Among 12 crystals of three elements, one with a mean nearest-neighbour distance of 2.429 Å (tolerance 0.030 Å) is sought. Each candidate is calculated in turn at the PBEsol level in VASP. Known values of the mean atomic mass for all candidates are given in the following table.

| candidate | structure | mean atomic mass (u) |
|---|---|---|
| CoNi2Ge6 | I4/mmm | 68 |
| FeCu5Se6 | P3m1 | 71 |
| Al4CuRh | P4/mmm | 46 |
| TiSbO3 | P4mm | 44 |
| NbGaO4 | Cmmm | 38 |
| YAs3O8 | Cm | 37 |
| LaZnSi | P6_3/mmc | 77 |
| Ga3In2Sb5 | I-4m2 | 105 |
| Ga3InSb4 | P-43m | 101 |
| PrAl2Ag2 | P4/nmm | 82 |
| TiAlCu | Imma | 46 |
| Cu2AuSb | F-43m | 111 |

The selection uses a trend from earlier results for crystals of three elements: where the mean atomic mass is higher, the mean nearest-neighbour distance is mostly larger. First run: YAs3O8, with a mean nearest-neighbour distance of 1.874 Å. The result falls short of the target. The next candidate has a higher mean atomic mass: PrAl2Ag2 (82 u), which gives 2.701 Å. A linear estimate from the last two results gives a mean atomic mass of roughly 67 u. The closest remaining candidate is CoNi2Ge6 (68 u), with a result of 2.429 Å. This is the required crystal. The search is complete after three runs.